**A search of crystals of space group I-4 for a target maximum zone-centre phonon frequency without LO shift**

Our question is which of 9 crystals of space group I-4 has a maximum zone-centre phonon frequency without LO shift equal to 315.73 cm⁻¹, within a tolerance of 6.00 cm⁻¹. We answer it by calculating one candidate at a time, with PET-MAD-S 1.6+D3(BJ) in UPET 0.3.1.

We start from earlier calculations, which provide the volume per atom of each candidate. The following table summarizes them.

```
candidate  volume per atom (Å³)
InAsS4                     25.5
AlGa4As5                   22.5
AlGa4Sb5                   28.6
ZnGePbSe4                  29.1
ZnSiPbSe4                  28.5
ZnSnPbSe4                  30.7
HfTiS4                     26.2
ZnAlInS4                   21.9
MoSnS4                     27.5
```

Among crystals of space group I-4, a larger volume per atom has mostly gone together with a lower maximum zone-centre phonon frequency without LO shift in earlier results. This helps us decide which candidate to try next. Our starting candidate is InAsS4, whose maximum zone-centre phonon frequency without LO shift is found to be 415.22 cm⁻¹. This is too high, so we next choose a crystal with a larger volume per atom: ZnGePbSe4, whose volume per atom is 29.1 Å³. It gives 269.97 cm⁻¹. We are below the target, so we look for a smaller volume per atom. The choice falls on MoSnS4, with 27.5 Å³, which gives 426.16 cm⁻¹. Assuming a straight line through the two most recent points, the target should correspond to a volume per atom of about 28.6 Å³. We therefore calculate AlGa4Sb5, whose volume per atom of 28.6 Å³ is closest, and obtain 312.46 cm⁻¹. This crystal therefore meets the target of 315.73 cm⁻¹, and the search is complete. It took four runs.